Target for SnSiO4 (Pmn2_1): electron affinity of 6.442 eV, tolerance 0.060 eV. The setting varied is thickness of a film with (100) faces. Calculations use PBE0@PBE in GPAW. Structures were relaxed beforehand with PBEsol. The available settings are 4.4, 5.9, 7.4 and 8.9 Å, and no others can be run.

Starting at 8.9 Å: 5.180 eV. Starting at an end of the range gave a value that was too low. That leaves settings on one side only. The next run uses 5.9 Å and gives 5.431 eV.

The step went the right way but too little. At 4.4 Å the result is 6.469 eV. The target is met within tolerance after three runs. No further runs.